The question addressed by these r2SCAN calculations in VASP is at which thickness of a film with (100) faces the electron affinity of BSbO4 (I-4) equals 2.61 eV, within a tolerance of 0.06 eV. Runs can be performed at 4.8, 7.2, 9.6 and 12 Å, and at no settings in between.

At 12 Å, the first calculation gives a value of 3.82 eV. The opening run sat at one end of the available settings, and the value it produced was too high. The remaining candidates all lie on one side, so 7.2 Å comes next. Its result is 3.52 eV.

Moving on in the same direction, the next run at 4.8 Å yields 2.63 eV, as the previous step was not large enough. That value is close enough to the target of 2.61 eV, and no further runs are needed.